Our aim is to find the biaxial strain in the (100) plane at which Ag3Sn (Pmmn) has a strain normal to the plane of 0.88 %, within 0.20 %. To this end we carry out a series of HSE06 calculations in the unnamed code. The only settings at which we can run the calculation are -2, -1, +1 and +2 %.

Starting at −2 %, we obtain 1.88 %.

To correct a value that is too high, we use the fact that a crystal that is stretched in a plane usually gets thinner across it. It points to +1 % as the next setting, for which we find −0.83 %.

A linear estimate from the last two runs places the target near −0.9 %. The nearest setting we can use is −1 %, and there the calculation gives 0.88 %.

That falls within the tolerance, so no further runs are needed, and the search is complete after three runs.